There are 14 crystals of four elements to choose from, and the goal is a minimum direct gap of 1.90 eV within 0.10 eV. Candidates are calculated in turn with r2SCAN in the unnamed plane-wave code.

The table lists the formation energy for each candidate, as obtained in earlier calculations.

| candidate | structure | formation energy (eV/atom) |
|---|---|---|
| Ba2TaBiO6 | C2/m | -2.77 |
| BaCdSO | Cmcm | -1.85 |
| AlGaInSb3 | P6_3mc | -0.21 |
| CaMgBiF | P4/nmm | -1.93 |
| MgZrTiO5 | Cmc2_1 | -3.37 |
| Zr2ZnPbS6 | Pmm2 | -1.23 |
| TiCu2HgTe4 | I-42m | -0.31 |
| SiGe2PbO8 | Pmmm | -1.64 |
| TaAlPb2O6 | Fm-3m | -2.43 |
| MgSi2SnO7 | C2 | -2.71 |
| Ba2SrTi3O9 | Cmmm | -3.42 |
| KScHf2O6 | P4/mmm | -3.19 |
| Zn4CdSe2S3 | R3m | -0.89 |
| ZrSi4GeN8 | Pm | -1.05 |

The choice follows a trend seen in earlier results for crystals of four elements: those with a higher formation energy mostly have a smaller minimum direct gap.

The first candidate is TaAlPb2O6, with a minimum direct gap of 3.21 eV.

That is too high, so the next pick has a higher formation energy: Zr2ZnPbS6, with -1.23 eV/atom. It gives 2.09 eV.

Drawing a straight line through the last two results gives a formation energy of roughly -1.03 eV/atom. The closest remaining match is ZrSi4GeN8 at -1.05 eV/atom, with a result of 3.12 eV.

The value for ZrSi4GeN8 went away from the target despite its formation energy, so that property alone does not settle it. The search goes on from here. To bring the value down, the next candidate has a higher formation energy: AlGaInSb3 (-0.21 eV/atom). The result is 0.15 eV.

From the last two results, the linear estimate is a formation energy of about -0.70 eV/atom. Among those left, Zn4CdSe2S3 is nearest with -0.89 eV/atom. It gives 1.84 eV.

The value is acceptably close to 1.90 eV, which makes this crystal the answer.